We seek the biaxial strain in the (001) plane at which NiAs2 (Pnnm) has a strain normal to the plane of −0.673 %. A deviation of 0.100 % is accepted. The strain normal to the plane is calculated with PET-MAD-S 1.6, using UPET. Runs are possible at -1.6, -0.8, +0.8 and +1.6 %, and at no other setting.

At +1.6 %, the starting point, the value is −1.478 %. So far the result is too low. It is known that a crystal that is stretched in a plane usually gets thinner across it. The search therefore moves to −0.8 %. The value there is 0.719 %. On a linear estimate, the target lies at about +0.72 %. The nearest setting we can use is +0.8 %. There the value is −0.732 %. With −0.732 % at +0.8 %, the target is met. The search is finished after three runs.